This search finds the strain along [001] under uniaxial stress for which YSc2Ga2N5 (Imm2) reaches a volume per atom of 11.491 Å³, with a tolerance of 0.010 Å³. Runs use r2SCAN in the unnamed code. The answer must come from runs at -1.6, -0.8, 0, +0.8 and +1.6 %, since these are the only settings that can be computed.

Run 1 is at 0 %: 11.411 Å³. The value is too low. Since stretching a crystal usually gives it more volume, the next run uses +1.6 %, which gives 11.514 Å³. Next is +0.8 %, between 0 % and +1.6 %, which bracket the target. It gives 11.463 Å³. Look at +0.8 % and +1.6 %. No other setting lies between them. The target of 11.491 Å³ falls between their results. But both results miss the tolerance. So the search ends with +1.6 % as the closest, at 11.514 Å³. Drawing a straight line between the two results gives about +1.24 %.